Finding the pressure that gives CO2 (P4_2/mnm) the wanted band gap

The question was which pressure brings the band gap of CO2 (P4_2/mnm) to 9.37 eV, give or take 0.02 eV. I answered it with TASK runs in VASP 6.6.1. The structures were relaxed with HSE06+D3 before these calculations. We can only run it at 0, 0.5, 1, 1.5 and 2 GPa.

At 1 GPa, the result was 9.14 eV. That is too low. One run doesn't tell which way to go, so I ran a second one at 2 GPa. It gave 8.94 eV. A straight line through the two latest results hits the target near -0.15 GPa. The nearest setting is 0 GPa, and there the result was 9.38 eV. This lies within the tolerance of the target. The search took three runs.